# Finding an elastic constant C12 match among crystals that contain cadmium

Goal: among 9 crystals that contain cadmium, find one with an elastic constant C12 of 83 GPa, within 3 GPa. Elastic constant C12 is calculated one candidate at a time with MACE-MPA-0 in MACE 0.3.16. Formation energy of the candidates, from earlier calculations:

```
candidate            formation energy (eV/atom)
Cd4As2Se (P-6m2)                         -0.183
MnCd (CsCl type)                          0.271
SrCdSn2O6 (R3)                           -1.981
Zn2Cd2Ge3SnO12 (R3)                      -1.617
Zn3CdO4 (R3m)                            -1.429
Zn2CdSnO4 (P3m1)                         -1.293
CdCu2GeO4 (P-3m1)                        -0.909
MnCdTe2 (R-3m)                           -0.226
AlIn3Cd2O8 (R-3m)                        -1.824
```

Among crystals that contain cadmium, earlier results link a higher formation energy to a lower elastic constant C12 in most cases. The search uses this to pick the next candidate. The first crystal calculated is Zn2CdSnO4, with an elastic constant C12 of 73 GPa. The result is below target, so Zn3CdO4, with a lower formation energy of -1.429 eV/atom, is next. It gives 84 GPa. That matches the target of 83 GPa, so this crystal is the answer. Search closed after two runs.